Solution: picking one of the crystals of space group C2/m with a set effective electron mass

Question: which of the 13 crystals of space group C2/m reaches an effective electron mass of 0.23 mₑ, within 0.03 mₑ? It is answered by calculating one candidate at a time with PBE in VASP.

For each candidate, earlier calculations provide the minimum direct gap:

```
candidate	minimum direct gap (eV)
GaInS3	0.67
Ti3Bi4O12	2.45
ZrHfSn2O8	2.08
LuYSi2O7	4.85
Sc3AlIn2N6	1.83
MgSnC2N4	1.12
Cd2Sn3O8	1.07
Li2Al3CuO6	2.68
Zr3HfO8	3.61
YScGaN3	1.16
Ta2Zn2O7	3.53
BaTi2O5	2.40
Sc2Al2InN5	1.60
```

Guide for the choice: in earlier results for crystals of space group C2/m, the effective electron mass is mostly larger where the minimum direct gap is larger.

First comes YScGaN3. Its effective electron mass is 0.40 mₑ. Since the value is too high, the search moves to a smaller minimum direct gap. The choice is Cd2Sn3O8 (1.07 eV), which gives 0.21 mₑ. Match found. The search is complete after two runs.